Calculations with rSCAN in VASP were made to find at which pressure the minimum direct gap of SrCaTiSnO6 (Pmmm) would come to 3.46 eV, with a tolerance of 0.01 eV. The atomic positions and cells had been relaxed with PBEsol before the present calculations were made. Only the settings 0, 2.5, 5, 7.5 and 10 GPa were open to calculation.

A first run was made at 0 GPa. It gave 3.41 eV. The opening run sat at the limit of the available settings and fell short of the target. With every remaining setting lying on one side, 5 GPa followed and gave 3.52 eV.

The last two runs, joined by a straight line, pointed to about 2.3 GPa. The next run was therefore made at 2.5 GPa, the nearest setting available, and gave 3.47 eV. The result was therefore close enough to the target of 3.46 eV, and no further runs were made.